Using PBE in CP2K, we look for the share of Ge replaced by Si at which the lattice parameter c of TiCo6Ge6 (P6/mmm) equals 7.57 Å to within 0.02 Å. Keep in mind that calculations are available only at 0, 33.3, 50, 83.3 and 100 %, so the answer has to be one of these settings.

The calculation at 83.3 % comes out at 7.52 Å. Too low. To learn which direction helps, we make a second run at 50 % and obtain 7.60 Å. There is no setting that works. The target of 7.57 Å falls between the results of the neighbouring settings 50 % and 83.3 %, and neither result is close enough. We take 50 %, the closer of the two, which gives 7.60 Å. Connecting the two results with a straight line, the target is reached at about 62 %.